### Finding the pressure that gives AlCuAg (P3m1) a set maximum zone-centre phonon frequency without LO shift

We calculate the maximum zone-centre phonon frequency without LO shift of AlCuAg (P3m1) with PBEsol in the unnamed code at several values of the pressure until it equals 308.17 cm⁻¹ within 2.00 cm⁻¹. The available settings are 0, 3, 6 and 9 GPa, and no others.

A first run at 0 GPa yields 294.95 cm⁻¹.

Since the first run, at an end setting, already gave a value that is too low, only one side is left. Next: 3 GPa, giving 308.70 cm⁻¹. This lies within the tolerance. Done after two runs.